To see where the volume per atom of Ga3InS4 (P3m1) comes to 22.547 Å³ within 0.030 Å³, I varied the strain along [1-100] under uniaxial stress and calculated each case with PBE+D3(BJ) in GPAW. The settings available to me are -3, -1.5, 0, +1.5 and +3 %, and nothing in between.

My first run, at +3 %, gave 23.045 Å³. The value so far was too high. Since stretching a crystal usually gives it more volume, I knew which side to go to, and the next run at +1.5 % gave 22.883 Å³. The last two runs, joined by a straight line, point to about -1.6 %. I went with -1.5 %, the closest I could do, which gave 22.542 Å³. This is close enough to 22.547 Å³, and the search ended with that run.